**Which of the crystals of space group I2_12_12_1 that contain arsenic has the wanted band gap**

The task is to find, among 9 crystals of space group I2_12_12_1 that contain arsenic, one whose band gap is 0.259 eV within 0.050 eV. The band gap comes from PBEsol calculations in GPAW, run for one candidate at a time. The mean nearest-neighbour distance of each candidate is already known from earlier calculations:

\begin{tabular}{lr}
\hline
candidate & mean nearest-neighbour distance (Å) \\
\hline
MgGeAsP & 2.4177 \\
ZnSnSbAs & 2.5510 \\
MgSiAsP & 2.3578 \\
ZnSnAsP & 2.4280 \\
GaInAsP & 2.4503 \\
ZnPbSbAs & 2.5703 \\
ZnSiAsP & 2.3159 \\
AlGa3As2P2 & 2.4031 \\
ZnGeAsP & 2.3736 \\
\hline
\end{tabular}

For crystals of space group I2_12_12_1 that contain arsenic, earlier results link a larger mean nearest-neighbour distance to a smaller band gap in most cases. This is used to pick the next candidate. First up is ZnGeAsP. Its band gap comes out at 0.765 eV. The last result lies above the target. Going to a larger mean nearest-neighbour distance, the choice is GaInAsP with 2.4503 Å, giving 0.486 eV. Too high. The next candidate is ZnSnSbAs, whose mean nearest-neighbour distance is larger at 2.5510 Å, and it gives 0.000 eV. No hit this time. The computed values point to a mean nearest-neighbour distance between 2.4503 Å and 2.5510 Å for the crystal we are after, and no remaining candidate sits in that range. GaInAsP came closest with 0.486 eV.